We want the pressure at which W3MoS8 (Imm2) has an effective hole mass of 0.583 mₑ. A deviation of up to 0.009 mₑ is acceptable. The calculations use r2SCAN+rVV10 in VASP. Runs are available only at 0, 2, 4 and 8 GPa.

The search starts at 0 GPa, which gives 0.694 mₑ. The search starts at the edge of the range of settings. That first value is already too high. So every remaining candidate lies on one side. Next comes 2 GPa. The result is 0.627 mₑ. A straight line through the last two runs reaches the target at about 3.3 GPa. The nearest available setting is 4 GPa. It gives 0.581 mₑ. This meets the target within the tolerance. The search took three runs.